We want the share of Pb replaced by Ba at which Zr2TiPb3O9 (P3m1) has a density of 6.614 g/cm³, to within 0.080 g/cm³. The runs below use PBE in VASP. Keep in mind that the calculations are available at 0, 33.3, 66.7 and 100 % and at no other settings.

Starting at 33.3 %, we obtain 7.219 g/cm³. Too high. One run is not enough to know which way to go, so the next run is at 0 %. It gives 7.731 g/cm³. A linear estimate from the last two runs puts the target near 73 %. We run at 66.7 %, the closest available setting, and get 6.631 g/cm³. That result is close enough to the target, and the search ends.